The task is to find, among 9 crystals that contain tin, one with a minimum direct gap of 1.13 eV, give or take 0.10 eV. Candidates are calculated one by one with r2SCAN in GPAW 26.7.0. Here are the candidates alongside their volume per atom, as found in earlier calculations.

```
candidate,volume per atom (Å³)
TiSnO3 (Amm2),12.7
HfNiSn (half-Heusler),18.7
Ca2ZrSnO6 (Fm-3m),13.3
Sc2GeSnO7 (Cm),13.3
Rb2SnI4BrCl (I4mm),40.5
TiSnSe4 (I-4),30.2
K2SnI4BrCl (I4mm),39.1
Ba2TiSnO6 (Fm-3m),13.5
RbSnF3 (cubic perovskite),20.6
```

Earlier results for crystals that contain tin show that those with a larger volume per atom mostly have a smaller minimum direct gap, which helps to guide the choice. For TiSnO3, the first crystal calculated, the minimum direct gap is 2.09 eV. That is too high, so the next candidate should have a larger volume per atom: RbSnF3, with 20.6 Å³. It gives 1.81 eV. Joining the last two results with a straight line gives a volume per atom of about 39.8 Å³ for the target, and among the remaining crystals K2SnI4BrCl (39.1 Å³) lies nearest. Its result is 0.79 eV. From the last two results, the linear estimate is a volume per atom of about 32.9 Å³. TiSnSe4 comes nearest among those not yet tried, with 30.2 Å³, and gives 1.17 eV. This crystal is the one the search set out to find.